Among 13 crystals that contain tin, which one has a band gap of 0.7 eV, within 0.1 eV? WC calculations in GPAW are run for one candidate at a time. The calculations use structures relaxed beforehand with r2SCAN. For every candidate, the mean atomic mass is already known. It is listed below.

| candidate | structure | mean atomic mass (u) |
|---|---|---|
| Zn2Cu4GeSnSe8 | Amm2 | 75.5 |
| Ti2GeSnO8 | P3 | 34.6 |
| CsSnCl3 | cubic perovskite | 71.6 |
| Ge3SnO8 | C2 | 38.7 |
| Ga2CdSnO6 | P-6m2 | 46.7 |
| ScAgSn | half-Heusler | 90.5 |
| Ge11Sn5 | P3m1 | 87.0 |
| HfSnO4 | Cmmm | 60.2 |
| Si3GeSn2N8 | Cc | 36.2 |
| CdHg2SnS4 | Pmmm | 95.1 |
| YSn3 | Cu3Au type | 111.3 |
| WSiSn2O8 | R3m | 48.1 |
| ZrTiSn2O6 | Pmm2 | 47.3 |

For crystals that contain tin, earlier results indicate that the band gap is mostly smaller where the mean atomic mass is higher. The search uses this to decide which candidate to try.

YSn3 is calculated first. It gives 0.0 eV. Too low, so the search moves to a lower mean atomic mass. CdHg2SnS4 has 95.1 u and gives 0.0 eV. The result is below the target. Ge11Sn5 has a lower mean atomic mass (87.0 u) and is tried next. It gives 0.0 eV. Too low. Next is a crystal with a lower mean atomic mass, CsSnCl3 at 71.6 u. Result: 0.7 eV. This is the one that was looked for, with the target of 0.7 eV met.